### Identifying a crystal with a set minimum direct gap among crystals of space group P2_1/m

The aim is a minimum direct gap of 1.1 eV (within 0.1 eV) among 12 crystals of space group P2_1/m. rev-vdW-DF2 calculations in VASP 6.6.1 treat one candidate at a time.

As a starting point, the table below gives the volume per atom of each candidate from earlier calculations.

| candidate | volume per atom (Å³) |
|---|---|
| WMoO6 | 12.7 |
| CdSnO2 | 17.4 |
| SbAsO4 | 14.8 |
| WMoTe3Se | 24.3 |
| HfS3 | 20.2 |
| CrWO6 | 12.2 |
| HfPtSe4 | 23.7 |
| MgSnO2 | 16.2 |
| SnPb2O3 | 19.7 |
| CrMoO6 | 12.3 |
| HfS2 | 19.7 |
| Ca3SO6 | 13.5 |

Within crystals of space group P2_1/m, previous results link a larger volume per atom mostly to a smaller minimum direct gap. The next candidate is chosen with this in mind.

The first candidate, HfS2, gives a minimum direct gap of 1.3 eV.

Next is HfPtSe4, whose volume per atom of 23.7 Å³ is larger. Its result is 0.5 eV.

Next comes HfS3, whose volume per atom of 20.2 Å³ is closest to the linear estimate of 20.7 Å³. Its result is 1.2 eV.

Matching the target of 1.1 eV, this crystal is the one sought, found after three runs.